### On the choice of thickness of a film with (110) faces for a specified surface energy in TaC (zinc blende)

For TaC (zinc blende), the thickness of a film with (110) faces is sought at which the surface energy equals 2.52 J/m² within a tolerance of 0.01 J/m². The calculations use LDA in VASP. At settings other than 5, 6.7, 8.4 and 10.1 Å, no runs could be done.

A first run is made at 6.7 Å. It gives 2.54 J/m². The value lies above the target. To establish the direction of change, a further run is made at 5 Å, which yields 2.52 J/m². This lies within the tolerance, and the search ends after two runs.